The task is to find, among 13 crystals of space group P4/mmm, one with a maximum zone-centre phonon frequency without LO shift of 819.9 cm⁻¹, give or take 30.0 cm⁻¹. Each candidate is calculated in turn with SevenNet-l3i5 in SevenNet.

The following table lists the known mean atomic mass of each candidate:

<table>
<tr><th>candidate</th><th>mean atomic mass (u)</th></tr>
<tr><td>TaCo2Cu</td><td>91</td></tr>
<tr><td>Ti2SnPbS6</td><td>61</td></tr>
<tr><td>Co9PdPt2</td><td>86</td></tr>
<tr><td>Ba2TaCoO6</td><td>61</td></tr>
<tr><td>FePd6Pt</td><td>111</td></tr>
<tr><td>Sc2TiAlO6</td><td>26</td></tr>
<tr><td>Ca2ZnCdSe4</td><td>72</td></tr>
<tr><td>V2MnRu</td><td>64</td></tr>
<tr><td>TiZn2SiO6</td><td>30</td></tr>
<tr><td>TiGe2SnO6</td><td>41</td></tr>
<tr><td>HfSnPb2O6</td><td>81</td></tr>
<tr><td>CaSiB12</td><td>14</td></tr>
<tr><td>NaYPb2O6</td><td>62</td></tr>
</table>

The choice of candidates draws on a trend seen in crystals of space group P4/mmm. There, a higher mean atomic mass mostly goes with a lower maximum zone-centre phonon frequency without LO shift.

The first candidate is V2MnRu. Its maximum zone-centre phonon frequency without LO shift comes out at 308.2 cm⁻¹. The result falls short. We turn to a crystal with a lower mean atomic mass: Sc2TiAlO6, at 26 u. Its result is 833.0 cm⁻¹. That result is close enough to the target of 819.9 cm⁻¹. The search ends with this crystal.